The search looks among 9 crystals that contain oxygen for one with a band gap of 8.302 eV ± 0.200 eV. Candidates are calculated one by one with DD-PBE0 in VASP 6.6.1. Crystal structures were taken from earlier HSE06 relaxations.

Already available is the mean atomic mass of every candidate, as shown below.

```
candidate	mean atomic mass (u)
Zn2SiO4 (I-42d)	31.8
ZrTiO4 (I-4m2)	33.8
Ba2ZrTiO6 (P4/mmm)	51.0
K2CO3 (P6_3/mcm)	23.0
WO3 (P6/mmm)	58.0
BaSr3Sb2O (I4mm)	94.2
BaTiO3 (P4mm)	46.6
CuScO2 (R-3m)	35.1
ZrSnPb2O6 (P4/mmm)	72.0
```

Earlier results show a trend for crystals that contain oxygen. Those whose mean atomic mass is higher mostly have a smaller band gap, and this guides the selection. The search begins with BaSr3Sb2O, which gives 1.476 eV. To bring the value up, Zn2SiO4 is chosen for its lower mean atomic mass of 31.8 u. It yields 5.803 eV. Below target, so the search moves to K2CO3, with a lower mean atomic mass (23.0 u), and obtains 8.428 eV. The search ends with K2CO3, whose value of 8.428 eV is within tolerance.